Identification of a crystal with a specified ionisation energy among films that contain tellurium

LDA calculations in CP2K 2026.2 are used to identify, among 13 films that contain tellurium, a crystal whose ionisation energy equals 5.58 eV within 0.04 eV. One candidate is calculated at a time. The crystal structures were not relaxed in these calculations but taken from a prior relaxation with PBE.

For each candidate, the band gap obtained in earlier calculations is summarised in the table below.

| candidate | crystal structure | film | band gap (eV) |
|---|---|---|---|
| Cd3TeSe2(11-20) | P3m1 | 9.0 Å | 1.2 |
| ZnHg4Te5(100) | I-4m2 | 9.3 Å | 0.7 |
| BiSb3Te4Se2(010) | Cm | 8.4 Å | 0.9 |
| ZnCd2Hg2Te5(11-20) | R3m | 6.9 Å | 1.2 |
| Ge5Te3SeS(010) | Cm | 6.2 Å | 0.8 |
| Mg6Te2SeS3(10-10) | P31m | 6.4 Å | 2.4 |
| Cd5Te3Se2(010) | Cm | 6.9 Å | 1.4 |
| CdSn2Te2Se(010) | P2_1/m | 8.8 Å | 0.6 |
| Sc2GeTe3Se(100) | Imm2 | 11.6 Å | 0.6 |
| Ge2Sb2Te5(010) | Cm | 6.1 Å | 0.7 |
| Zn4TeSeS2(010) | Cm | 8.1 Å | 1.9 |
| Cd3TeSeS(010) | Cm | 4.4 Å | 2.0 |
| Cd2SnTe3(100) | I4/mmm | 4.4 Å | 1.0 |

The choice of candidates is guided by earlier results for films that contain tellurium, in which those with a larger band gap mostly show a higher ionisation energy.

The first candidate, CdSn2Te2Se(010), yields an ionisation energy of 5.00 eV.

Since this result is too low, a crystal with a larger band gap is selected next: Cd5Te3Se2(010), with 1.4 eV, which gives 5.60 eV.

This crystal is therefore the one sought, and the search was ended after two runs.